# Crystals that contain vanadium: a search by formation energy

In this exercise I search 13 crystals that contain vanadium for a formation energy of -0.514 eV/atom, within 0.060 eV/atom, calculating one candidate at a time with PBE in CP2K.

For each candidate, the mean nearest-neighbour distance is known from earlier work, and I collect the values in the following table.

```
candidate     structure  mean nearest-neighbour distance (Å)
V2AlRe          Heusler                               2.6298
VSi2             P6_422                               2.4898
VWSi2Ge2           Cmmm                               2.6131
NbV                Cmmm                               2.6759
TaVH                 Cm                               1.8436
Ti2TaVSi4Ge4       C222                               2.5722
Ba2TiVO6         P4/mmm                               2.1608
K4NbVAg2S8         F222                               2.5608
Ti3VCN3            Amm2                               2.0964
LuVS4          I4_1/amd                               2.2471
VMoN2              Pmm2                               2.1174
TiVP2              Imm2                               2.4273
Ti2TaVMo2          Imm2                               2.7162
```

To pick candidates, I rely on what earlier results show for crystals that contain vanadium: those with a larger mean nearest-neighbour distance mostly have a higher formation energy.

I begin the search with NbV and obtain 0.077 eV/atom.

The result is above the target. I therefore choose VSi2, with a smaller mean nearest-neighbour distance of 2.4898 Å, and get -0.484 eV/atom.

That fits -0.514 eV/atom within the tolerance, and the search ends after two runs.